# Memo: thickness of a film with (001) faces needed to reach a target electron affinity for HfO2 (P2_1/c)

To find the thickness of a film with (001) faces that brings the electron affinity of HfO2 (P2_1/c) to 3.234 eV (within 0.020 eV), a series of PBE calculations was run in the unnamed plane-wave code. Runs are available only at 5.3, 7.9, 10.6 and 13.2 Å.

Starting at 7.9 Å yields 2.851 eV. Since the value is too low and the direction is not yet known, a second run was made at 13.2 Å. It gives 3.232 eV. The result meets the target (3.234 eV) within tolerance. Search complete.